Question: which of 12 crystals of space group F-43m that contain oxygen has a band gap of 3.349 eV, within 0.200 eV? The band gap is calculated with SCAN in VASP, one candidate at a time. Below is the mean nearest-neighbour distance for each candidate, taken from earlier calculations.

| candidate | mean nearest-neighbour distance (Å) |
|---|---|
| Mg4TiSiO8 | 1.83 |
| Mg4SiGeO8 | 1.81 |
| BaSrHfGeO6 | 2.11 |
| BaSrTiNbO6 | 2.17 |
| ZrSiO4 | 1.67 |
| SnSiO4 | 1.66 |
| BaSrHfNbO6 | 2.20 |
| BaLaTiAlO6 | 2.09 |
| BaSrHfTiO6 | 2.16 |
| LaTiAlPbO6 | 2.07 |
| SrNiWPbO6 | 2.10 |
| TiSiO4 | 1.65 |

The choice rests on earlier results for crystals of space group F-43m that contain oxygen. In these, the band gap mostly falls as the mean nearest-neighbour distance rises.

The first candidate is Mg4TiSiO8. Its band gap comes out at 5.167 eV. The result is above the target. So the next pick is BaLaTiAlO6, with a larger mean nearest-neighbour distance of 2.09 Å. It gives 3.228 eV. This crystal matches the target 3.349 eV. The search stops after two runs.